### Volume per atom across crystals of space group Imm2

Goal: find, among 15 crystals of space group Imm2, a crystal whose volume per atom is 29.97 Å³ within 0.70 Å³. Calculations use PBE in GPAW, one candidate at a time.

Below, each candidate with its mean atomic mass, which is known beforehand.

```json
[
  {"candidate": "B5P3N2", "mean atomic mass (u)": 17.50},
  {"candidate": "Sc2GeTe2S2", "mean atomic mass (u)": 68.84},
  {"candidate": "Si6GeSn2C7", "mean atomic mass (u)": 35.16},
  {"candidate": "In2BAsP2", "mean atomic mass (u)": 62.89},
  {"candidate": "AlGa2Sb3", "mean atomic mass (u)": 88.62},
  {"candidate": "Cu2GeSe3", "mean atomic mass (u)": 72.77},
  {"candidate": "ZrHfNbN3", "mean atomic mass (u)": 67.44},
  {"candidate": "AlB2Sb3", "mean atomic mass (u)": 68.98},
  {"candidate": "MoSi2C3", "mean atomic mass (u)": 31.36},
  {"candidate": "BaZrAu2Se4", "mean atomic mass (u)": 117.30},
  {"candidate": "SnBi2Se2S", "mean atomic mass (u)": 121.11},
  {"candidate": "Be4CdTe4S", "mean atomic mass (u)": 69.09},
  {"candidate": "Zn3TeSe2", "mean atomic mass (u)": 80.28},
  {"candidate": "TaSi4C5", "mean atomic mass (u)": 35.33},
  {"candidate": "Ga2WB2", "mean atomic mass (u)": 68.98}
]
```

Within crystals of space group Imm2, earlier results mostly pair a higher mean atomic mass with a larger volume per atom. The selection follows this.

First candidate: Be4CdTe4S, with a volume per atom of 23.14 Å³. With the value too low, AlGa2Sb3 comes next for its higher mean atomic mass of 88.62 u, and it gives 29.96 Å³. This is the crystal we were looking for, so the search stops here.